### Searching crystals of space group I4/mmm for a target minimum direct gap

This search asks which of 12 crystals of space group I4/mmm has a minimum direct gap of 3.747 eV, within 0.200 eV. We calculate the minimum direct gap with PBE in CP2K, one candidate at a time. The calculations start from structures already relaxed with r2SCAN. The table below lists the mean atomic mass of each candidate, which is already known.

```
candidate   mean atomic mass (u)
Cd4CF4                      59.7
Li3ScCl4F2                  24.6
Zr2Pb3O7                    76.3
SiO2                        20.0
Ba3Zr2O7                    58.9
BaCu2S2                     65.7
Sr2ZrO4                     47.2
BaCu2Se2                    84.5
Cd4CCl4                     67.1
Ag4WO4                      75.5
Ba3Zr2S7                    68.2
K3ScCl4F2                   34.2
```

Earlier results for crystals of space group I4/mmm show that those with a higher mean atomic mass mostly have a smaller minimum direct gap. This guides the choice among the candidates.

First, we calculate BaCu2S2 and obtain 0.307 eV.

Since the value is too low, we move to a lower mean atomic mass and calculate Li3ScCl4F2 (24.6 u), which yields 4.284 eV.

A linear estimate from the last two results places the target near a mean atomic mass of 30.1 u. The closest remaining candidate is K3ScCl4F2, at 34.2 u, which yields 4.282 eV.

Since the value is too high, we move to a higher mean atomic mass and calculate Sr2ZrO4 (47.2 u), which yields 3.348 eV.

After four runs, the search stops with no crystal found. The results and the search rule place the mean atomic mass of the wanted crystal between 34.2 u and 47.2 u. No untried candidate lies in this interval. The nearest value comes from Sr2ZrO4, with 3.348 eV.